**Searching among films with (001) faces for a wanted density of states near the Fermi level**

Our question: among 15 films with (001) faces, which one has a density of states near the Fermi level of 1.206 states/eV per atom, to within 0.070 states/eV per atom? Each candidate is calculated separately with PBEsol in Quantum ESPRESSO.

Earlier calculations give the mean nearest-neighbour distance for every candidate, as shown in the following table.

```json
[
  {"candidate": "Ni2Cu(001)", "crystal structure": "–", "film": "10 Å, Cu at the surface", "mean nearest-neighbour distance (Å)": 2.44},
  {"candidate": "ScN(001)", "crystal structure": "rock salt", "film": "13.4 Å", "mean nearest-neighbour distance (Å)": 2.19},
  {"candidate": "RhSn(001)", "crystal structure": "P2_13", "film": "5.1 Å", "mean nearest-neighbour distance (Å)": 2.63},
  {"candidate": "Ti3CN2(001)", "crystal structure": "Immm", "film": "9.0 Å", "mean nearest-neighbour distance (Å)": 2.05},
  {"candidate": "GaIr3Ge2(001)", "crystal structure": "–", "film": "9 Å, Ga at the surface", "mean nearest-neighbour distance (Å)": 2.45},
  {"candidate": "Ti3Nb2N5(001)", "crystal structure": "Immm", "film": "22.8 Å", "mean nearest-neighbour distance (Å)": 2.09},
  {"candidate": "NbPS(001)", "crystal structure": "Immm", "film": "5.9 Å", "mean nearest-neighbour distance (Å)": 2.42},
  {"candidate": "IrGe(001)", "crystal structure": "–", "film": "9 Å, Ge at the surface", "mean nearest-neighbour distance (Å)": 2.45},
  {"candidate": "Pd(001)", "crystal structure": "fcc", "film": "11.6 Å", "mean nearest-neighbour distance (Å)": 2.73},
  {"candidate": "Y(001)", "crystal structure": "fcc", "film": "9.9 Å", "mean nearest-neighbour distance (Å)": 3.40},
  {"candidate": "MoAs(001)", "crystal structure": "Pnma", "film": "12.8 Å", "mean nearest-neighbour distance (Å)": 2.52},
  {"candidate": "ZrTaC2(001)", "crystal structure": "–", "film": "9 Å, Zr at the surface", "mean nearest-neighbour distance (Å)": 2.21},
  {"candidate": "LaMnSi2(001)", "crystal structure": "Cmcm", "film": "6.0 Å", "mean nearest-neighbour distance (Å)": 2.53},
  {"candidate": "Au2Pt4Mo3(001)", "crystal structure": "–", "film": "12 Å, Au at the surface", "mean nearest-neighbour distance (Å)": 2.72},
  {"candidate": "RhRu2(001)", "crystal structure": "C2/m", "film": "12.3 Å", "mean nearest-neighbour distance (Å)": 2.60}
]
```

For films with (001) faces, earlier results suggest that a larger mean nearest-neighbour distance usually goes with a higher density of states near the Fermi level. This helps us decide which candidate to try.

We start with Ti3CN2(001). The calculation gives 0.480 states/eV per atom. The result is below the target. Following the rule of thumb, we move to a larger mean nearest-neighbour distance and choose Ni2Cu(001) (2.44 Å), which gives 1.230 states/eV per atom. This crystal matches the target closely enough, and the search is complete.